### Control of the lattice parameter c of BaSrRu2O6 (Imm2) through the pressure

This section finds the pressure that gives BaSrRu2O6 (Imm2) a lattice parameter c of 5.5820 Å, within 0.0070 Å. All runs used PBEsol as implemented in SIESTA. Only 0, 5, 10 and 20 GPa are available as settings for the runs.

The run at 0 GPa gives 5.6291 Å.

It is known that pressure usually shortens the lattice parameters. The result so far was too high, so the next setting was 5 GPa. This gave 5.5852 Å.

With 5.5852 Å at 5 GPa, the target is met after two runs.